**Ga2In2SeS3 (P3m1): biaxial strain in the (0001) plane required for a given band gap**

The aim was to find the biaxial strain in the (0001) plane at which the band gap of Ga2In2SeS3 (P3m1) reached 0.68 eV, within 0.01 eV. This was determined by calculations with revPBE+D3(BJ) in GPAW 26.7.0. Before these calculations, all structures had been relaxed using PBE+D3(BJ). At no setting other than 0, +0.5, +1 and +1.5 % was a run possible.

At +0.5 %, the starting point, the result was 0.85 eV. With the result too high and no direction yet known, the next run was placed at +1 %. It gave 0.76 eV. A linear estimate from the last two runs gave about +1.44 %, and the calculation was therefore made at +1.5 %, the nearest setting, yielding 0.67 eV. The result lay within the tolerance around the target of 0.68 eV, so no further run was made.